For NiPdO2 (R-3m), the biaxial strain in the (0001) plane is sought at which the Sommerfeld coefficient equals 6.38 mJ/(K²·mol of atoms), with a tolerance of 0.03 mJ/(K²·mol of atoms). The values are obtained from calculations with PBEsol+DMFT in w2dynamics. The calculations rest on crystal structures obtained beforehand by relaxation with r2SCAN. The calculations assume a paramagnet at 600 K. The set of permitted settings comprises -1, -0.5, 0 and +0.5 % and nothing beyond these.

The first run, at -1 %, gives 6.21 mJ/(K²·mol of atoms). Because the initial run employed an extreme setting and its result fell short of the target, the search can continue in one direction only. The setting 0 % is taken next and yields 6.62 mJ/(K²·mol of atoms).

The last two runs, joined by a straight line, indicate the target at roughly -0.59 %. The closest setting that can be used is -0.5 %, where the result is 6.38 mJ/(K²·mol of atoms). This agrees with the target within the tolerance, so no further calculation is required.